We want to find the share of As replaced by Sb at which AlIn3As4 (P-43m) has a lattice parameter a of 6.184 Å, with a tolerance of 0.020 Å. To do this, we run MACE-MPA-0 calculations in MACE 0.3.16 at several settings. The calculations can only be run at the following settings: 0, 25, 50, 75 and 100 %.

Our first calculation is at 75 %. The result is 6.399 Å. The value is too high so far. Since one result says nothing about the direction, we try a second setting, 100 %, and obtain 6.505 Å. Assuming the result changes linearly through the last two runs, the target lies at about 24 %. Using the nearest possible setting, 25 %, we obtain 6.182 Å. This meets the target within the tolerance, and the search stops here. All together, three runs were made.